We want to know at which biaxial strain in the (001) plane the band gap of MgCdS2 (P-4m2) comes to 3.316 eV, allowing a deviation of 0.004 eV. Calculations with G0W0@PBE in VASP give the answer. The structures used here come from an earlier relaxation with PBEsol, not with the method of the present calculations. Keep in mind that the settings are fixed in advance. Only 0, +1, +2 and +3 % can be used.

As a starting point, we take 0 %. The result is 3.337 eV. The first run was made at an extreme setting, and the result was above the target. This leaves settings on one side only. We therefore try +1 % next and obtain 3.331 eV. From the last two runs, a linear estimate gives about +3.5 %. The run at +3 %, the nearest setting available, yields 3.253 eV. The target is bracketed by the runs at +1 % and +3 %. A run at +2 %, in between, gives 3.318 eV. Since this is close enough to 3.316 eV, the search is complete. An interpolation between the runs places the exact value of 3.316 eV near +2.03 %.